This section searches 13 crystals that contain arsenic for a band gap of 0.426 eV, with a tolerance of 0.060 eV. The band gap of each candidate is computed in turn with GPAW at the r2SCAN+D3(BJ) level. Structural relaxation had been carried out beforehand with PBE.

The following table gives the known mean atomic mass of every candidate.

```
candidate    structure  mean atomic mass (u)
AlGaSbAs          Pmm2                    73
In2AsP            P3m1                    84
GaIn2AsP2         Imm2                    73
AlInSbAs           R3m                    85
GaBSbAs            R3m                    69
Al3GaAs2P2        Fmm2                    45
Cd2AsCl           P3m1                    84
AlIn2As2P        I-4m2                    73
Ga2AsP            P3m1                    61
Ga4Sb4As3P5         Cm                    72
GaInAsN           Pmm2                    68
Al2AsP            P3m1                    40
AlGaInAs3         P3m1                    73
```

Among crystals that contain arsenic, a higher mean atomic mass has mostly gone together with a smaller band gap in earlier results, and the choice was made accordingly.

1. Starting with Ga2AsP, the calculated band gap is 1.093 eV.
2. Too high a value calls for a higher mean atomic mass. The next candidate, AlGaSbAs with 73 u, gives 0.419 eV.

This crystal is therefore the one that was looked for.